Among 10 films that contain tungsten, we look for a surface energy of 2.235 J/m². A deviation of up to 0.020 J/m² is accepted. Candidates are calculated one by one with EAM, using LAMMPS 22 Jul 2025. Each candidate's mean nearest-neighbour distance has been calculated before. The values are listed below.

```
candidate,crystal structure,film,mean nearest-neighbour distance (Å)
TaWMo(010),Amm2,9.0 Å,2.74
TiW7(010),Cmmm,8.9 Å,2.73
TiW4(110),C2/m,8.4 Å,2.70
Ta3WMo2(110),P4/mmm,9.0 Å,2.75
W6Mo(110),C2/m,8.7 Å,2.69
TaW2Mo2(010),Fmm2,9.1 Å,2.73
TaW3(010),Cmmm,9.0 Å,2.74
WMo4(100),C2/m,12.9 Å,2.69
TiW(100),Cmmm,11.0 Å,2.76
ReW4(0001),R-3m,13.6 Å,2.68
```

Earlier results for films that contain tungsten give a useful rule. A larger mean nearest-neighbour distance mostly comes with a lower surface energy. So the mean nearest-neighbour distance guides the choice. We calculate TiW7(010) first. It gives 2.395 J/m². Above the target. Next candidate: TaWMo(010), with a larger mean nearest-neighbour distance of 2.74 Å. Result: 2.249 J/m². The result is within the tolerance of the target. We have found the crystal.